At what strain along [0001] under uniaxial stress is the density of GeS (R3m) 4.479 g/cm³, to within 0.005 g/cm³? We find out with PBEsol calculations in GPAW 26.7.0. Runs are possible only at -2, -1, 0, +1 and +2 %.

We start at -1 % and get 4.557 g/cm³.

With the value too high, the search turns to +1 %, because stretching a crystal usually lowers its density. The run gives 4.505 g/cm³.

A linear estimate places the target at about +2.0 %. Since +2 % is the nearest available setting, the next run uses it and gives 4.479 g/cm³.

That is within the tolerance. The search ends after three runs.